Matching a wanted minimum direct gap among crystals of space group P3m1

We look for a crystal among 13 crystals of space group P3m1 with a minimum direct gap of 1.9 eV, to within 0.1 eV. Each run covers one candidate, with revPBE in ABINIT. The structures used here had been relaxed with PBE.

Each candidate's mean atomic mass is known beforehand:

\begin{tabular}{lr}
\hline
candidate & mean atomic mass (u) \\
\hline
AlGa5As5P & 65.1 \\
CdPbTe2 & 143.7 \\
AlGa2P3 & 43.2 \\
Mg3Zn2CdSe6 & 65.8 \\
YAl2GaN4 & 33.6 \\
AlGa2As3 & 65.2 \\
MgZnO2 & 30.4 \\
YAlN2 & 36.0 \\
YScInN3 & 48.5 \\
Zn3Cd3Se2S4 & 68.3 \\
ScAlN2 & 25.0 \\
AlGa2N3 & 34.7 \\
InAlN2 & 42.5 \\
\hline
\end{tabular}

The choice is guided by earlier results for crystals of space group P3m1: there, a higher mean atomic mass mostly means a smaller minimum direct gap.

AlGa2As3 comes first and gives 0.6 eV. The value falls short, so we choose a lower mean atomic mass. MgZnO2, with 30.4 u, gives 1.9 eV. MgZnO2 meets the target with 1.9 eV, after two runs.